For Si3As3N (P6_3/m), the biaxial strain in the (0001) plane was varied to bring the mean nearest-neighbour distance to 2.0137 Å, within 0.0008 Å. Each run was a PBEsol calculation in VASP. The only settings at which runs could be carried out were -1.5, 0, +1.5 and +3 %.

At 0 %, the first calculation gave 2.0176 Å.

At this point the value was too high. From physics, stretching a crystal usually moves its atoms apart. Following this, -1.5 % was run next and gave 2.0141 Å. The result was within the tolerance, and the search ended here after two runs.